Which of 14 crystals of space group P-6m2 has a mean nearest-neighbour distance of 2.20 Å, within 0.04 Å, is determined by calculating the mean nearest-neighbour distance for one candidate at a time with vdW-DF-cx in SIESTA. The mean atomic mass is already known for each candidate and is listed below.

```
candidate,mean atomic mass (u)
KCaCO3F,22.60
ZnFeO2,38.31
InCu2Sb,90.92
ZrMoSe4,83.84
Mn6CoMo,60.56
BSbN2,40.15
HfWN2,97.59
WMoP2Br2,83.59
ReWTe4,146.74
ReMoTe4,132.09
CaInH2N,34.18
ZrTiGe2,71.09
NbVMo2S8,49.35
AlBN2,16.45
```

A trend is known from earlier results for crystals of space group P-6m2: a higher mean atomic mass mostly goes with a larger mean nearest-neighbour distance. It is applied here to guide the choice.

Calculation of the first candidate, KCaCO3F, yields 1.78 Å.

As the last value lies below the target, ZrTiGe2, with a higher mean atomic mass of 71.09 u, follows. It yields 2.64 Å.

A linear estimate from the last two results places the target at a mean atomic mass near 46.28 u. The closest remaining candidate is NbVMo2S8, at 49.35 u, which yields 2.42 Å.

A straight-line estimate through the last two results gives a mean atomic mass of about 27.61 u. The nearest remaining candidate, CaInH2N at 34.18 u, yields 2.21 Å.

This result is close enough to 2.20 Å, and the crystal is taken as the one sought. In total, four runs were made.